Pressure as a control parameter for the volume per atom of Ir (fcc)

Calculations with PBE in VASP 6.6.1 are used to locate the pressure at which Ir (fcc) has a volume per atom of 14.22 Å³, within 0.01 Å³. Calculations are available only at 0, 2.5, 5 and 7.5 GPa.

Beginning at 5 GPa, the calculation returns 14.32 Å³.

It is known that pressure lowers the volume per atom. Given a result that is too high, the search continued with 7.5 GPa, which gave 14.22 Å³.

With this result inside the tolerance, the search is complete.